# Searching among crystals that contain tungsten for a chosen formation energy

Which of 14 crystals that contain tungsten has a formation energy of 0.28 eV/atom, within 0.03 eV/atom? The formation energy is calculated with PBEsol in GPAW 26.7.0, one candidate at a time.

Each candidate's volume per atom is known from earlier work of this kind and is shown in the following table.

```
candidate,volume per atom (Å³)
NbWMo2 (P2/m),15.9
Re3W (Pmma),14.9
NbW3 (R-3m),16.5
WMoSiC (P3m1),12.4
AlPtW6 (Pm-3),15.4
WO3 (P4/nmm),13.9
Ta2WGe3 (Cmcm),17.0
NbW4 (R-3m),16.0
W3Mo3B2P2 (Amm2),12.6
HfTaWC3 (Imm2),11.1
NbAl10W (P321),15.6
ReW7 (P-4m2),15.8
WMoSi2Ge2 (P4/mmm),14.1
TaVWC3 (P3m1),10.1
```

Previous results for crystals that contain tungsten reveal that the volume per atom and the formation energy tend to rise together, those with a larger volume per atom mostly having a higher formation energy. This helps to narrow the search. The first calculation, for NbWMo2, yields -0.07 eV/atom. Too low, then. Moving to a larger volume per atom leads to Ta2WGe3 (17.0 Å³), for which the calculation returns 0.29 eV/atom. With this value close to 0.28 eV/atom, the search has found its crystal after two runs.